I am looking for the share of Co replaced by Ni at which the lattice parameter c of Co2Cu3 (R-3m) comes to 31.633 Å (within 0.009 Å), using PBE in the unnamed plane-wave code. I can only run calculations at the following settings: 0, 7.14, 12.5 and 25 %.

My first calculation was at 0 %. The result is 31.717 Å. Since the first value, taken at one end of the available settings, was too high, the remaining candidates all lie on a single side. Next comes 7.14 %, and it gives 31.659 Å. A straight line through the last two runs reaches the target at about 10.3 %. The nearest available setting is 12.5 %, which gives 31.629 Å. This is within the tolerance, so I stopped the search after three runs.